The Drude plasma energy of Ag (fcc) was to be brought to 9.32 eV, within 0.01 eV, by choice of the pressure. The runs used AM05 in VASP 6.6.1. The set of settings was fixed in advance at 0, 1.5, 3 and 4.5 GPa, so runs could be made at these values only.

The run at 0 GPa came first and gave 9.22 eV. After the first run at an extreme setting gave a value that was too low, the search was limited to settings on one side. The result for 3 GPa was 9.32 eV. The result fell within the tolerance, and no further runs were needed.